## Band gap of WMoS4 (single layer) tuned by biaxial strain in its plane

Calculations with r2SCAN in VASP were used to find the biaxial strain in its plane that brought the band gap of WMoS4 (single layer) to 1.83 eV, within 0.02 eV. The crystal structures had been relaxed with PBE before these calculations. We could run the calculations at -1, -0.5, 0, +0.5 and +1 %, and at no other settings.

Started at +0.5 %. Result: 1.72 eV. Since the value was too low and one run gave no direction, the next run was placed at 0 %. Result: 1.83 eV. The search ended here, since the result was inside the tolerance. Total: two runs.